Which biaxial strain in the (100) plane gives ZnCdSi2As4 (I-4) the density we want?

Here the task is to tune the biaxial strain in the (100) plane until the density of ZnCdSi2As4 (I-4) is 4.93 g/cm³, within 0.01 g/cm³. The runs are done with PET-MAD-S 1.6 in UPET. You can only run the calculation at the following settings: -1, 0, +1 and +2 %.

The calculation at 0 % comes out at 4.87 g/cm³. We move to -1 %, since the value so far is too low and stretching a crystal usually lowers its density. This run gives 4.93 g/cm³. We are within the tolerance now, so the search stops here after two runs.